Search among films with (11-20) faces for a target electron affinity

Among 8 films with (11-20) faces, one with an electron affinity of 4.27 eV, within 0.09 eV, was sought. Each candidate was calculated in turn with PBE in Quantum ESPRESSO. Values of the band gap were available from earlier calculations for all candidates. They are collected in the table below.

| candidate | crystal structure | film | band gap (eV) |
|---|---|---|---|
| Al2PN(11-20) | R3m | 5.2 Å | 0.848 |
| CdSiAs2(11-20) | R3m | 4.2 Å | 1.039 |
| MgBeO2(11-20) | P3m1 | 4.5 Å | 3.289 |
| CdSiSbN(11-20) | P3m1 | 9.8 Å | 0.676 |
| Ga2SbP(11-20) | R3m | 8.3 Å | 0.936 |
| AlBN2(11-20) | – | 9 Å, N at the surface | 2.479 |
| WO3(11-20) | P6/mmm | 12.4 Å | 0.182 |
| ScAlN2(11-20) | P3m1 | 8.4 Å | 2.106 |

In earlier results for films with (11-20) faces, those with a larger band gap mostly had a smaller electron affinity, and this trend guided the search.

WO3(11-20) was taken as the first candidate. Its electron affinity was 6.03 eV. The value exceeded the target, so the search moved to a larger band gap, taking ScAlN2(11-20) (2.106 eV). It gave 2.16 eV. A linear estimate from the last two results placed the target near a band gap of 1.057 eV. The closest remaining candidate was CdSiAs2(11-20), at 1.039 eV, which gave 4.33 eV. This crystal satisfied the target within the tolerance, and no further candidates were checked.